The search looks for the pressure that brings the minimum optical phonon frequency of In2SbAs (P3m1) to 25.4 cm⁻¹ within 1.0 cm⁻¹, using optB88-vdW calculations in CP2K. The available settings are 0, 1.5, 3 and 4.5 GPa. Runs at other settings are not possible.

Starting at 0 GPa, the result is 30.5 cm⁻¹.
Result of the first run, at the edge of the range: too high. The search therefore moves to the only side left and runs 3 GPa, obtaining 21.1 cm⁻¹.
A straight line through the last two runs reaches the target at about 1.6 GPa. The nearest available setting, 1.5 GPa, gives 25.9 cm⁻¹.
This meets the target 25.4 cm⁻¹ within the tolerance. The search ends here, after three runs.